Target: band gap of Bi5SbTe9 (single layer) equal to 0.96 eV, tolerance 0.01 eV. Variable: biaxial strain in its plane. Method: PBEsol+D3(BJ). Program: GPAW 26.7.0. Structures used in these calculations had been relaxed with PBEsol. Runs are available only at the following settings: -1, -0.5, 0, +0.5 and +1 %.

First run: setting 0 %, result 0.90 eV.

The value is too low, and the direction of change is not yet known. A second run at +1 % gives 0.80 eV.

A straight line through the last two runs reaches the target at about -0.60 %. The nearest available setting is -0.5 %, which gives 0.96 eV.

The result agrees with the target of 0.96 eV within the tolerance. The search is complete after three runs.